Among 12 films that contain aluminium, the one with an electron affinity of 2.55 eV, within 0.08 eV, was sought. The electron affinity was calculated for one candidate at a time with PW91 in SIESTA. The structures used had been relaxed beforehand with PBE.

Earlier calculations have provided the band gap for each candidate. These values are given below.

```
candidate,crystal structure,film,band gap (eV)
Al5Ga5In5As9P6(010),–,"10 Å, P at the surface",0.864
AlInCdO4(11-20),R3m,5.0 Å,0.858
AlGa5N6(10-10),P31m,14.4 Å,2.004
AlInSbAs(11-20),R3m,8.7 Å,0.977
LiAlO2(001),P4_12_12,9.4 Å,3.799
Sc3AlN4(11-20),R-3m,7.8 Å,0.242
AlGa2As3(010),Imm2,12.2 Å,1.042
AlGaAsN(11-20),P3m1,5.4 Å,0.511
Al5Ga5In5Sb6As9(010),–,"10 Å, Sb at the surface",0.350
AlGaInAs3(010),–,"10 Å, As at the surface",0.875
AlBN2(11-20),P3m1,7.2 Å,2.472
AlGa2SbP2(11-20),P3m1,6.1 Å,0.279
```

Earlier results for films that contain aluminium show that those with a larger band gap mostly have a smaller electron affinity. This relation was used to guide the choice of candidates.

For Al5Ga5In5As9P6(010), the first candidate, the calculation gave 4.12 eV. As the value exceeded the target, AlBN2(11-20), whose band gap is larger at 2.472 eV, was calculated next and gave 2.51 eV. This crystal is thus the one that was looked for, and no further candidates were calculated.